We look among 8 films that contain lithium for one with an ionisation energy of 2.9 eV, within 0.1 eV. Each candidate is calculated separately with LAK in VASP 6.6.1. The crystal structures had been relaxed with r2SCAN before these calculations.

Before starting, it helps to collect what earlier calculations tell us about the band gap of each candidate:

```
candidate       crystal structure    film  band gap (eV)
LiC(100)                     Immm   5.4 Å           3.87
LiBO2(010)                 P2_1/c   6.6 Å           5.87
Li2S(11-20)              P6_3/mmc   3.9 Å           3.29
Li2GePbS4(100)              I-42m  16.2 Å           2.34
Li2CN2(100)                I4/mmm   3.7 Å           3.81
LiCl(110)               rock salt   8.9 Å           5.69
Li4HN(110)                 I4_1/a   3.4 Å           1.27
Li2GeO3(100)               Cmc2_1  14.5 Å           4.62
```

Previous results for films that contain lithium indicate that the ionisation energy is mostly higher when the band gap is larger. That helps us choose among the candidates.

For Li2S(11-20), the first crystal we calculate, the ionisation energy is 5.0 eV. The value exceeds the target, so Li4HN(110), with a smaller band gap of 1.27 eV, comes next and gives 2.9 eV. We have found the crystal we were looking for, after two runs.